The task here is to find the share of Te replaced by Se at which the lattice parameter a of HfVTe2S2 (single layer) comes to 3.561 Å, within 0.003 Å. We answer it by calculation with r2SCAN in VASP 6.6.1. We are restricted to the settings 0, 25, 50, 75 and 100 %, since these are the only ones for which calculations can be run.

The first run, at 25 %, gives 3.582 Å. Since the value is too high and a single run gives no direction, a further run follows at 0 %. It gives 3.606 Å. The last two runs, joined by a straight line, point to roughly 47 %. At 50 %, the nearest available setting, the result is 3.577 Å. By a linear estimate from the two latest runs the target lies at about 78 %, so the next run is made at 75 %, the nearest setting available. It gives 3.560 Å. That is within the tolerance, and the search stops here.